At which strain along [100] under uniaxial stress does CsSnI2Br (P4/mmm) reach a uniaxial stress of 0.409 GPa, within 0.080 GPa? We settle this with PBEsol calculations done in VASP 6.6.1. The setup allows runs at -2, -1, +1 and +2 % only, and nothing in between.

Our first calculation was done at −2 %. It gives −0.876 GPa. Our current value was too low. Physics helps here: more stretching needs more tensile stress. That fixes the side of the next setting, +1 %, and the run there gave 0.431 GPa. That result falls inside the tolerance, and the search ends after two runs.